For ZrSnSe4 (single layer), a mean nearest-neighbour distance of 2.6771 Å is wanted, within 0.0009 Å. The biaxial strain in its plane that gives it is found from PBEsol calculations in GPAW. No settings other than -1, 0, +1 and +2 % can be used for the runs.

First, +1 % is tried. It gives 2.6887 Å. The present value is too high. The side to search is set by a known relation: stretching a crystal usually moves its atoms apart. Accordingly 0 % is used. It yields 2.6828 Å.

The target is placed at about -1.0 % by a straight line through the last two runs. The run at -1 %, the nearest setting, gives 2.6767 Å. This is within the tolerance, and the search ends.